This study searches for the biaxial strain in the (11-20) plane that brings the density of LiAlO2 (R-3m) to 3.500 g/cm³, to within 0.006 g/cm³, using LDA calculations in VASP. Runs can be performed at -0.5, 0, +0.5 and +1 %, and at no settings in between.

The first run, at 0 %, gives 3.516 g/cm³. At this point the result is too high. It is known that stretching a crystal usually lowers its density. This points the search toward +0.5 %, where the value is 3.486 g/cm³. Both neighbouring settings, 0 % and +0.5 %, miss the tolerance, although the target of 3.500 g/cm³ lies between their results. The search therefore reports +0.5 % as the closest, with 3.486 g/cm³. Interpolating linearly between the two results gives an estimate of about +0.27 %.